This search looked for the biaxial strain in the (001) plane that gave TiWO5 (Amm2) a density of 5.837 g/cm³, within 0.020 g/cm³. The density was calculated with r2SCAN, using VASP. Because runs were possible at -2.4, -1.2, 0, +1.2 and +2.4 % only, the search was restricted to this set of settings.

The first run, at 0 %, gave 5.688 g/cm³. At this point the value was too low. From physics, stretching a crystal usually lowers its density. Following this, -2.4 % was run next and gave 5.849 g/cm³. As this was close enough to 5.837 g/cm³, the search was finished. By interpolating between the runs, I estimated that exactly 5.837 g/cm³ would be reached at about -2.22 %.